## Finding the biaxial strain in the (10-10) plane at which LiNbO3 (R3c) reaches a target density

The density of LiNbO3 (R3c) depends on the biaxial strain in the (10-10) plane. Using PBEsol in VASP, we search for the setting that brings it to 4.52 g/cm³, within 0.01 g/cm³. Calculations can be carried out only at the following settings: 0, +0.8, +1.6 and +2.4 %.

Starting at +0.8 %, the value comes out as 4.62 g/cm³. The value obtained so far is too high. Since stretching a crystal usually lowers its density, the next run uses +1.6 %, which gives 4.57 g/cm³. The last two runs suggest, by a linear estimate, a setting of about +2.40 %. The closest one available is +2.4 %, and it yields 4.52 g/cm³. This agrees with the target of 4.52 g/cm³ within the tolerance, which concludes the search after three runs.